**Selecting crystals that contain vanadium by their elastic constant C11**

We looked for an elastic constant C11 of 483.59 GPa, within 10.00 GPa, among 14 crystals that contain vanadium. One candidate at a time was calculated with SevenNet-l3i5 in SevenNet. The formation energy of each candidate is known from earlier calculations and is listed below.

```
candidate          formation energy (eV/atom)
Ta2NbVC4 (P-6m2)                        -0.16
NbVCN (P3m1)                            -0.71
V2CoNiSi8 (R3m)                         -0.36
HfVCN (R3m)                             -1.08
V2Mn2SiGe (P4mm)                        -0.31
TaV2C3 (P-6m2)                          -0.30
V2GaAg4Si (R-3m)                         0.25
VNi2Si (Heusler)                        -0.36
V4CrN5 (I4/m)                           -0.93
V2Mn (CdI2 type)                        -0.14
TaVN2 (P-6m2)                           -0.97
VAl2Ge (P4/mmm)                         -0.08
Ti2VCN2 (P3m1)                          -1.29
NbVCo3Cu3 (P-4m2)                        0.03
```

For crystals that contain vanadium, earlier results indicate that the elastic constant C11 is mostly lower where the formation energy is higher. The choice of candidates follows this trend.

For the first candidate, Ta2NbVC4, the elastic constant C11 came out as 371.27 GPa. Since the value was below the target, we chose a crystal with a lower formation energy. The choice was V2CoNiSi8, at -0.36 eV/atom, which gave 192.48 GPa. With V2CoNiSi8, the result moved away from the target. This shows that the formation energy is not the whole story. To raise the result, the next candidate needed a lower formation energy. Ti2VCN2, with -1.29 eV/atom, gave 485.07 GPa. It is therefore the crystal that was looked for. The search required three runs.